The share of Fe replaced by Co at which ScFeRh (Imma) reaches a target volume per atom

I looked for the share of Fe replaced by Co at which the volume per atom of ScFeRh (Imma) reaches 15.434 Å³, within 0.020 Å³, by calculating it with PET-OMat-S in UPET 0.3.1. Only 0, 25, 50, 75 and 100 % can be used as settings.

At 100 %, the first calculation yields 15.074 Å³. The value from the first run, taken at an end of the range, was too low. The settings left to try all lie on the same side of it. Of these, 50 % is next, with a result of 15.326 Å³. A linear estimate from the last two points gives about 29 %, so I chose the nearest available setting, 25 %. This yields 15.434 Å³. That is close enough to the target of 15.434 Å³, and no further runs were needed.

All runs discussed above are listed in the table that follows, from first to last.

```
share replaced (%)  volume per atom (Å³)
100                               15.074
50                                15.326
25                                15.434
```